Setting the lattice parameter a of Si7Ge (Pmm2) through control of pressure

This section determines the pressure at which the lattice parameter a of Si7Ge (Pmm2) reaches 3.793 Å, within 0.002 Å. The answer is obtained from LDA calculations in CP2K. The available runs are restricted to the settings 0, 1, 2, 3 and 4 GPa.

The search starts at 0 GPa, where the result is 3.831 Å.

The last value was too high. Because pressure usually shortens the lattice parameters, the search continued at 2 GPa, where the value is 3.806 Å.

A straight line through the last two runs reaches the target at about 3.0 GPa. The nearest available setting is 3 GPa, which gives 3.794 Å.

This lies within the tolerance, and the search is complete after three runs.

For reference, the complete sequence of runs is tabulated below.

```
pressure (GPa),a (Å)
0,3.831
2,3.806
3,3.794
```